## Which pressure gives Zn3SnTe4 (P4/mmm) the density we want

The question here is at which pressure the density of Zn3SnTe4 (P4/mmm) reaches 6.900 g/cm³, within 0.020 g/cm³. We answer it with r2SCAN calculations in VASP. Only a fixed set of settings is available for runs, namely 0, 1, 2 and 4 GPa.

We start at 0 GPa and get 6.673 g/cm³.

So far the result is too low. The physics helps here: pressure raises the density. Following that, we go to 1 GPa, which gives 6.788 g/cm³.

The last two runs, joined by a straight line, point to about 2.0 GPa. So we take 2 GPa, the closest available setting, which gives 6.901 g/cm³.

That lands within the tolerance, so we are done after three runs.

For reference, this is the full list of runs, oldest first:

<table>
<tr><th>pressure (GPa)</th><th>density (g/cm³)</th></tr>
<tr><td>0</td><td>6.673</td></tr>
<tr><td>1</td><td>6.788</td></tr>
<tr><td>2</td><td>6.901</td></tr>
</table>